We want the pressure at which the density of Cs2CaBr4 (I4/mmm) reaches 4.19 g/cm³, within 0.07 g/cm³, and we find it with PBEsol calculations in the unnamed plane-wave code. The runs are limited to -1, 0, 1.8, 4.2, 9, 18, 30, 45 and 60 GPa, and nothing in between.

At 0 GPa, our first calculation gives 3.72 g/cm³. Right now we are too low. Here the physics helps: pressure raises the density. That points us to 18 GPa, which gives 5.54 g/cm³. If we draw a straight line through the last two points, it reaches the target near 4.6 GPa. We run the closest available setting, 4.2 GPa, and get 4.39 g/cm³. We take a linear estimate through the last two runs: about 1.8 GPa. The nearest available setting, 1.8 GPa, gives 4.06 g/cm³. We end up stuck between 1.8 GPa and 4.2 GPa. They are neighbours, and 4.19 g/cm³ lies between their results, yet neither is within the tolerance. 1.8 GPa comes closest with 4.06 g/cm³. A straight line between the two puts the target at roughly 2.7 GPa.